**Adjustment of the volume per atom of MgSnO2 (P4mm) by variation of pressure**

For MgSnO2 (P4mm), the pressure was sought at which the volume per atom equals 14.23 Å³ to within 0.20 Å³, using VASP 6.6.1 with r2SCAN+D3(BJ). Calculations are available only at 0, 2, 4, 6 and 8 GPa.

Starting at 0 GPa gave 17.23 Å³. Because pressure lowers the volume per atom, a result that is too high indicates on which side the next setting lies. 4 GPa was therefore run, giving 15.20 Å³.

A straight line through the last two runs reaches the target at about 5.9 GPa. The nearest available setting, 6 GPa, gave 14.62 Å³. A linear estimate from the last two results places the target near 7.3 GPa. The closest available setting is 8 GPa, which gave 14.15 Å³. The target of 14.23 Å³ is thereby met within the tolerance, and the search was stopped.